The question here is which of 15 crystals that contain nitrogen has a band gap of 2.20 eV, within 0.10 eV. The band gap is calculated with HSE06@PBE in GPAW 26.7.0, one candidate at a time. The geometries used here come from an earlier relaxation with PBEsol.

We already know the mean atomic mass of every candidate, as the table below shows.

| candidate | structure | mean atomic mass (u) |
|---|---|---|
| Zr3Hf3N8 | R-3m | 66 |
| AlGa4InN6 | P3m1 | 42 |
| Li16Ta2N8O | R-3 | 22 |
| YInN2 | I4_1/amd | 58 |
| NbNO | C2/m | 41 |
| Ga4InN5 | R-3m | 46 |
| Zr3Si3N8 | Pm | 34 |
| AlGa9In2N12 | P31m | 44 |
| SrHfN2 | R-3m | 74 |
| Ga3AlN4 | Amm2 | 37 |
| Al3Ga3As5N | P31m | 57 |
| La8Se3S3N4 | Pm | 83 |
| YAl6GaN8 | Pm | 27 |
| Sr2CN2Cl2 | C2/m | 41 |
| SrSe2C2N2 | C2/c | 43 |

In earlier results for crystals that contain nitrogen, the mean atomic mass and the band gap mostly move in opposite directions, those with a higher mean atomic mass having a smaller band gap. We follow this trend in choosing.

1. Starting with Zr3Hf3N8, we obtain 1.86 eV.
2. Since the result is too low, we move to YInN2, whose mean atomic mass of 58 u is lower. Its result is 2.17 eV.

This is the crystal that was sought, so the search ends here.